**Adjusting biaxial strain in the (0001) plane to set the density of HfTiSn3Se5S5 (P3m1)**

Calculations with PBE+D3(BJ) in VASP 6.6.1 were used to find the biaxial strain in the (0001) plane that brings the density of HfTiSn3Se5S5 (P3m1) to 5.533 g/cm³ within 0.009 g/cm³. The computed settings are restricted to -2.25, -1.5, -0.75 and 0 %.

Starting at 0 %, the calculation gives 5.476 g/cm³.

The value obtained so far is too low, and stretching a crystal usually lowers its density. The search therefore moved to -0.75 %, where the result is 5.531 g/cm³.

This is within the tolerance, and the search ends after two runs.